Calculations with PBEsol, performed in GPAW, are used to find the strain along [100] under uniaxial stress at which W2Si3Ge (Amm2) has a volume per atom of 13.91 Å³, allowing a deviation of 0.02 Å³. Calculations are available only at the settings -2.4, -1.2, 0, +1.2 and +2.4 %.

At 0 %, the first calculation yields 13.79 Å³. The value so far is too low. Since stretching a crystal usually gives it more volume, the next run used +1.2 %, which gave 13.91 Å³. This is close enough to the target of 13.91 Å³, and the search stops.